The minimum direct gap of crystals of space group I4/mmm that contain oxygen and a search for a target value

Our candidates are 9 crystals of space group I4/mmm that contain oxygen. The goal is a minimum direct gap of 4.1 eV, within 0.1 eV. Each calculation uses v2-sregTM in VASP and covers one crystal. We did not relax the structures with the same method. That step was done with r2SCAN.

We do not need to calculate the mean atomic mass. It is known for all candidates:

| candidate | mean atomic mass (u) |
|---|---|
| Mg6ZnO7 | 23.1 |
| Ca2SiO4 | 24.6 |
| Zr2N2O | 45.3 |
| Ba3PdO4 | 72.8 |
| Mg6CdO7 | 26.4 |
| Ti2N2O | 27.9 |
| Hf2N2O | 80.2 |
| Ba3NiO4 | 66.8 |
| Ba3PtO4 | 83.9 |

Earlier results for crystals of space group I4/mmm that contain oxygen link the two properties the opposite way: a higher mean atomic mass mostly comes with a smaller minimum direct gap. This holds for crystals of space group I4/mmm that contain oxygen, and we use it to guide the choice.

The first candidate is Zr2N2O. Its minimum direct gap comes out as 2.1 eV. Too low. The next candidate should have a lower mean atomic mass. We choose Mg6ZnO7, whose mean atomic mass is 23.1 u, and get 4.1 eV. So the search ends here, after two runs. This is the crystal we wanted.